The aim is a crystal with an elastic constant C44 of 54 GPa, within 2 GPa, chosen from 10 crystals of space group P3m1. Candidates are calculated one by one with PBEsol in VASP.

Here is the mean nearest-neighbour distance of each candidate, as found in earlier calculations.

| candidate | mean nearest-neighbour distance (Å) |
|---|---|
| Be3CdSeS3 | 2.1416 |
| AlCuAgIr | 2.5646 |
| CuSbS2 | 2.3766 |
| Mg4TeSe3 | 2.5951 |
| GaIn2Sb2As | 2.6512 |
| Mg4Se3S | 2.5183 |
| GaIn5As3P3 | 2.5409 |
| Si5C | 2.1244 |
| Al2Ga3InP6 | 2.3694 |
| In2Cu2Au | 2.5889 |

Earlier results for crystals of space group P3m1 show that those with a larger mean nearest-neighbour distance mostly have a lower elastic constant C44. I use this to guide my choice.

To begin, I calculate In2Cu2Au and obtain an elastic constant C44 of 35 GPa. Since the value lies below the target, I choose a crystal with a smaller mean nearest-neighbour distance. This is Al2Ga3InP6 (2.3694 Å), which gives 36 GPa. That is too low, so I turn to a crystal with a smaller mean nearest-neighbour distance: Be3CdSeS3, at 2.1416 Å. It gives 32 GPa. Contrary to what the rule of thumb suggests, Be3CdSeS3 is further from the target than before. The mean nearest-neighbour distance alone does not settle the matter, so I go on. Since the value lies below the target, I choose a crystal with a smaller mean nearest-neighbour distance. This is Si5C (2.1244 Å), which gives 55 GPa. That meets the target 54 GPa within the tolerance, so the search ends with this crystal.